This section determines the biaxial strain in the (100) plane that gives Sc2Se3 (Pnma) a band gap of 0.56 eV, within 0.01 eV, from r2SCAN calculations in VASP. The available settings are limited to -2, -1, 0, +1 and +2 %.

At 0 %, the first calculation yields 0.51 eV. The result lies below the target, so we probe +1 % to see which way the value moves. This run gives 0.53 eV. The last two runs define a straight line that meets the target at about +2.5 %. We therefore calculate at +2 %, the nearest option, which gives 0.55 eV. This value is within the tolerance, which ends the search.